Search over thickness of a film with (11-20) faces for a prescribed ionisation energy of Cd2PCl (R3m)

We sought the thickness of a film with (11-20) faces at which the ionisation energy of Cd2PCl (R3m) reaches 5.401 eV, within 0.020 eV, using WC calculations in GPAW. Prior to these calculations, the geometries were optimised with r2SCAN. Runs are available at 4.3, 6.5, 8.6 and 10.8 Å and at no other settings.

We began at 8.6 Å, which yields 5.348 eV. The result is under the target. A second calculation at 10.8 Å, performed to find out which direction to follow, gives 4.935 eV. This moves away from the target. Going in the opposite direction to 6.5 Å yields 5.390 eV. With the target of 5.401 eV now matched within the tolerance, the search ends after three runs.